Which of 14 crystals that contain cadmium has a volume per atom of 19.74 Å³, within 0.50 Å³? To find out, I calculated the volume per atom of the candidates one at a time with PBEsol in VASP.

Each candidate's mean atomic mass, known in advance, is given below:

| candidate | structure | mean atomic mass (u) |
|---|---|---|
| Cd2Rh | P4/mmm | 109.24 |
| CdPbSeS | I-4m2 | 107.66 |
| CdPbO2 | P2_1/m | 87.90 |
| Mg3CdO4 | P-43m | 31.17 |
| MnCdPI | Cm | 81.31 |
| CdCu2 | I4_1/amd | 79.83 |
| VCdSeO2 | P4/mmm | 54.86 |
| MgCd4O5 | I-4m2 | 55.39 |
| Ba3CdO4 | Amm2 | 73.55 |
| Cd3Cu7Ag2 | P-4m2 | 83.15 |
| InCdAu2Sn | P-6m2 | 147.98 |
| Ga3InCd2O8 | R-3m | 48.34 |
| In2CdSnAsP3 | Cm | 78.58 |
| Zn2CdHgSe2S2 | Pm | 83.23 |

The search was guided by a trend seen in earlier results for crystals that contain cadmium, namely that a higher mean atomic mass mostly comes with a larger volume per atom.

The first candidate was MnCdPI, for which the volume per atom came out as 23.70 Å³.

Since this exceeds the target, I turned to a crystal with a lower mean atomic mass, namely VCdSeO2 (54.86 u), and obtained 14.62 Å³.

A linear estimate from the last two results gives a mean atomic mass of about 69.77 u. The closest remaining candidate is Ba3CdO4, with 73.55 u, which gave 19.56 Å³.

That result identifies the crystal I was looking for, and no further candidates were examined.